### A search of crystals that contain indium for a given band gap

The question to be answered is which of 15 crystals that contain indium has a band gap of 1.192 eV, within 0.100 eV. The band gap is calculated for one candidate at a time with PW91 in SIESTA. The calculations were performed on structures previously relaxed with PBEsol.

The following table gives the known mean atomic mass of every candidate.

| candidate | mean atomic mass (u) |
|---|---|
| In2Si2O7 (C2/m) | 36.2 |
| Sc2InN3 (Immm) | 41.1 |
| ScZnInO4 (R3m) | 41.3 |
| Ti6GaIn (P-6m2) | 59.0 |
| Sc4AlInN6 (C2/m) | 33.8 |
| Al2GaIn2As5 (Cm) | 72.8 |
| Sc2Al3In2N7 (Cm) | 35.6 |
| InAgGe2O6 (R-3) | 46.4 |
| InAg2 (P6_3/mmc) | 110.2 |
| In2TeC (R3m) | 92.3 |
| YSc2InN4 (I-4m2) | 43.7 |
| Y2GaInO6 (R3) | 45.8 |
| Sc2GaInO6 (R3) | 37.0 |
| Al2GaInSe6 (R3) | 71.2 |
| AlInSe3 (R3c) | 75.7 |

For crystals that contain indium, earlier results indicate that the band gap is mostly smaller where the mean atomic mass is higher. This trend is used in choosing the next candidate.

A first calculation is made for Al2GaInSe6, giving 0.225 eV. Since the result falls short of the target, the next candidate should have a lower mean atomic mass. InAgGe2O6 is chosen (46.4 u), and 1.096 eV is obtained. The crystal sought has thus been found, after two runs.